# Tuning the volume per atom of Ni2AuSn (Cmcm) through the biaxial strain in the (001) plane

The question was at which biaxial strain in the (001) plane the volume per atom of Ni2AuSn (Cmcm) reached 14.395 Å³, within 0.030 Å³. We answered it with PBEsol calculations in VASP. The available settings were -2.4, -1.2, 0, +1.2 and +2.4 %. No others could be used.

First we tried 0 %. That gave 14.248 Å³. So far the result was too low. It is known that stretching a crystal usually gives it more volume. That pointed to +2.4 % as the next setting. The run gave 14.584 Å³. A straight line through the last two runs reached the target at about +1.1 %. The nearest available setting was +1.2 %. It gave 14.416 Å³. The result was close enough to the target of 14.395 Å³. The search ended after three runs.